This work finds, by PBEsol calculations with GPAW 26.7.0, the pressure for which the density of Ag (fcc) equals 11.10 g/cm³ to within 0.02 g/cm³. We considered exclusively the values 0, 2, 4 and 6 GPa.

We start at 0 GPa and obtain 10.77 g/cm³. Physical reasoning sets the next step: pressure raises the density. As the value is too low, the search continues at 2 GPa and obtains 10.94 g/cm³. Linear estimation from the last two points suggests about 3.9 GPa, so 4 GPa is run next, yielding 11.10 g/cm³. This lies within the tolerance of the target, so the search ends after three runs.